**Tuning the strain normal to the plane of CdTe (zinc blende) by biaxial strain in the (111) plane**

For CdTe (zinc blende), I need the biaxial strain in the (111) plane that brings the strain normal to the plane to 0.818 %, within 0.200 %. The runs use PBEsol in Quantum ESPRESSO 7.5. Runs are possible at -2, -1, +1 and +2 % only.

At −2 % the result is 1.675 %. Current result: too high. Because a crystal that is stretched in a plane usually gets thinner across it, the next setting is +1 %. It gives −0.831 %. A straight line through the last two runs reaches the target at about −1.0 %. The nearest setting available is −1 %, which gives 0.837 %. This is close enough to 0.818 %. The search ends after three runs.